So, for IrRuSiGe (P4mm), we're looking for the biaxial strain in the (001) plane where the in-plane stress comes out at -1.8 GPa, within 0.3 GPa. Each run is a PBEsol calculation in VASP 6.6.1. The runs available to us cover -1, -0.5, +0.5 and +1 %, and nothing in between.

First we try +0.5 %, which gives 1.6 GPa. We are too high at this point. The physics helps here: more stretching needs more tensile stress. So we move to -0.5 %, and that gives -1.7 GPa. That is within the tolerance, so we stop.